The aim is to find, among 10 films that contain zinc, a crystal with a surface energy of 0.76 J/m², allowing 0.04 J/m². Calculations with LDA in the unnamed plane-wave code are done for one candidate after another.

For each candidate, the table below lists the mean nearest-neighbour distance obtained in earlier calculations.

```
candidate         crystal structure    film  mean nearest-neighbour distance (Å)
Mg2ZnCdO4(11-20)               P3m1   4.9 Å                                1.915
ZnSb2(001)                     Pa-3   6.6 Å                                2.688
InGaZnO4(11-20)                 R3m   4.9 Å                                1.912
MnZnS2(110)                  P4/mmm   7.3 Å                                2.417
ZnBi(001)                      Pbca   4.1 Å                                2.551
Zn2CdHg2Te5(010)                 Cm   4.4 Å                                2.605
ZnCd2Te2Se(010)                Imm2   8.7 Å                                2.584
Zn2AsBr(11-20)                  R3m   4.0 Å                                2.337
ZnCdSe2(11-20)                 P3m1   6.1 Å                                2.419
ZnCdTeSe(11-20)                 R3m  10.5 Å                                2.503
```

Among films that contain zinc, a larger mean nearest-neighbour distance has mostly gone together with a lower surface energy in earlier results, and the search makes use of this.

The first candidate is InGaZnO4(11-20), and its surface energy comes out as 1.43 J/m².

As the value is too high, the next candidate should have a larger mean nearest-neighbour distance. For Zn2AsBr(11-20), with 2.337 Å, the calculation gives 0.29 J/m².

Since the value is too low, we move to a crystal with a smaller mean nearest-neighbour distance, namely Mg2ZnCdO4(11-20) at 1.915 Å. Its result is 1.29 J/m².

After three runs, the search closes without finding the crystal it was looking for. Judging from the results and the guiding rule, that crystal should have a mean nearest-neighbour distance somewhere between 1.915 Å and 2.337 Å, yet no remaining candidate lies in this interval. The nearest value obtained was 0.29 J/m², for Zn2AsBr(11-20).